# The biaxial strain in the (001) plane at which AlCuBrN (I2_12_12_1) reaches a given volume per atom

The runs below search for the biaxial strain in the (001) plane that gives AlCuBrN (I2_12_12_1) a volume per atom of 16.22 Å³, allowing 0.03 Å³ either way. They were done with PBEsol in VASP 6.6.1. Calculations exist at -1.6, -0.8, 0, +0.8 and +1.6 %. Settings in between were not run.

The first run, at -1.6 %, gives 15.93 Å³. We know that stretching a crystal usually gives it more volume. With the value so far too low, the next run is placed at 0 %. It gives 16.21 Å³. The result is within the tolerance, so the search stops here.